Which of 11 crystals that contain niobium had a formation energy of 0.4469 eV/atom, to within 0.0500 eV/atom, was determined by calculating one candidate at a time with r2SCAN+SOC in the unnamed code.

Earlier calculations had already given the mean nearest-neighbour distance of every candidate. These values were as follows.

```
candidate	structure	mean nearest-neighbour distance (Å)
Nb2V2Si4As3P	I4mm	2.547
Nb3VN4	Pmm2	2.154
TaNbMo4	Cmmm	2.746
TiNb2SiC4	P3m1	1.997
TiTa2NbN4	Pmm2	2.201
TiNbSi2Ge2	F222	2.577
TiNbAl4	Amm2	2.713
Ti3NbAl2N2	P3m1	2.274
TaNb6	I4/mmm	2.858
Nb3Mo	Fm-3m	2.820
TaNbBi2	Cm	2.868
```

Since earlier results for crystals that contain niobium had mostly paired a larger mean nearest-neighbour distance with a higher formation energy, this relation was used to pick the next candidate.

First, Nb3VN4 was calculated, giving -1.2649 eV/atom. The value lay below the target. TaNbBi2, with a larger mean nearest-neighbour distance of 2.868 Å, was calculated next and gave 0.4430 eV/atom. This crystal was the one sought, and no further candidates were examined.